Calculations with MEAM in LAMMPS were used to establish at which share of Ti replaced by Ni the density of Ti (hcp) comes to 5.017 g/cm³, with a tolerance of 0.200 g/cm³. No settings other than 0, 25, 62.5 and 100 % are accessible in the calculations.

Starting at 0 % gave 4.581 g/cm³. The first run was made at the extreme end of the available settings, and its result was too low. Only settings on one side therefore remain, and 25 % was taken next. It gave 5.473 g/cm³. Between 0 % and 25 %, two adjacent settings, the target of 5.017 g/cm³ is crossed, but neither result is close enough to it. The nearest value is 4.581 g/cm³, for 0 %. By linear interpolation, the target would be reached at about 12 %.